For Sc3InN4 (P4/mmm), the question is which strain along [001] under uniaxial stress gives a mean nearest-neighbour distance of 2.2460 Å, within 0.0009 Å. Calculations with MACE-MPA-0, run in MACE, are used to answer it. Calculations are available only at the following settings: 0, +0.5, +1 and +1.5 %.

We begin at +0.5 %, where the calculation gives 2.2525 Å.

Because stretching a crystal usually moves its atoms apart, a result that is too high tells us which side to search on. The next run uses 0 % and gives 2.2461 Å.

This meets the target within the tolerance, and the search stops after two runs.